At which biaxial strain in the (001) plane does the lattice thermal conductivity at 300 K of ZnS (zinc blende) come to 29.45 W/(m K), to within 0.70 W/(m K)? This is answered here by PET-OMat-S calculations using UPET 0.3.1. Only the settings -3, -1.5, 0, +1.5 and +3 % can be used for runs.

The initial run is carried out at 0 % and gives 34.23 W/(m K). Too high a value is obtained, and with one run alone the direction cannot be judged. A second run at +1.5 % gives 29.40 W/(m K). With this result inside the tolerance, the search is complete after two runs. Interpolating between the runs, a value of exactly 29.45 W/(m K) is expected at about +1.48 %.